### Finding the strain along [11-20] under uniaxial stress at which Sc2AsTe (R-3m) reaches a target Fermi velocity

For Sc2AsTe (R-3m), the aim is to find the strain along [11-20] under uniaxial stress at which the Fermi velocity comes to 4.600 ×10⁵ m/s, within 0.010 ×10⁵ m/s, using r2SCAN calculations in the unnamed plane-wave code. Within this work, runs are possible at 0, +1, +2 and +3 % and at no other settings.

Starting at 0 %, the calculation gives 4.663 ×10⁵ m/s.

A value that is too high at an end of the range leaves just one direction to go. So the search moves to +1 %. This run gives 4.601 ×10⁵ m/s.

Here the tolerance is met, and the search stops after two runs in total.